### Adjusting the biaxial strain in the (11-20) plane to obtain a target mean nearest-neighbour distance for YSc2In2N5 (R-3m)

To locate the biaxial strain in the (11-20) plane giving a mean nearest-neighbour distance of 2.3175 Å (within 0.0010 Å) for YSc2In2N5 (R-3m), a series of MACE-MPA-0 calculations was run in MACE 0.3.16. The grid of settings comprised -1, -0.5, 0, +0.5 and +1 % only.

A first calculation was made at 0 % and gave 2.3289 Å. The result was too high. It is known that stretching a crystal usually moves its atoms apart. The search therefore moved to -0.5 %, and this run gave 2.3170 Å. This agreed with the target of 2.3175 Å within the tolerance, and no more runs were needed after two runs. Interpolation between the runs placed exactly 2.3175 Å at about -0.479 %.